Setting biaxial strain in the (0001) plane for a target minimum direct gap in BaZrB2O6 (R-3)

This entry seeks the biaxial strain in the (0001) plane at which BaZrB2O6 (R-3) has a minimum direct gap of 4.5 eV. A deviation of 0.1 eV is accepted. The runs use PBEsol in GPAW. Runs are available only at the following settings: -2, -1, 0, +1 and +2 %.

The search starts at 0 %. The value there is 4.3 eV. This is too low. One run does not show which way to go. A second run at -1 % gives 4.5 eV. The tolerance is met. The search is complete after two runs.